The aim of this part of the work was to locate the biaxial strain in the (10-10) plane for which the in-plane stress of SnS2 (CdI2 type) equals 1.2 GPa within a tolerance of 0.1 GPa. The calculations were carried out with r2SCAN+D3(BJ) in the unnamed code. Since runs are possible only at -1.6, -0.8, +0.8 and +1.6 %, the answer is restricted to these values.

The first calculation, at -0.8 %, gives -0.7 GPa. It is known that more stretching needs more tensile stress. As the current result was too low, this pointed to +0.8 % as the next setting, and the run there gave 0.6 GPa.

From a linear estimate through the previous two runs, the target should lie at about +1.54 %. The closest setting that can be used is +1.6 %, and it gives 1.2 GPa. This is close enough to the target of 1.2 GPa to fall within the tolerance, which ended the search.